The task was to find the share of Y replaced by Sc that brought the lattice parameter a of YNiBi (half-Heusler) to 6.161 Å, within 0.010 Å. Each run was a PET-OMAD-S calculation done in UPET. We restricted ourselves to 0, 25, 50, 75 and 100 %, because no calculations could be carried out at any other setting.

At 25 %, the first calculation gave 6.341 Å. Too high. One run did not tell us the direction, so we made a second one at 0 % and got 6.391 Å. The change went against us, so we tried 50 % on the opposite side. It gave 6.285 Å. The direction was right and the step too small. A run further on, at 75 %, gave 6.226 Å. The last step went the right way but not far enough. We moved further, to 100 %, and got 6.164 Å. This was within the tolerance, so the search stopped here.

The runs described so far are gathered in the following table, in the order in which they were done.

| share replaced (%) | a (Å) |
|---|---|
| 25 | 6.341 |
| 0 | 6.391 |
| 50 | 6.285 |
| 75 | 6.226 |
| 100 | 6.164 |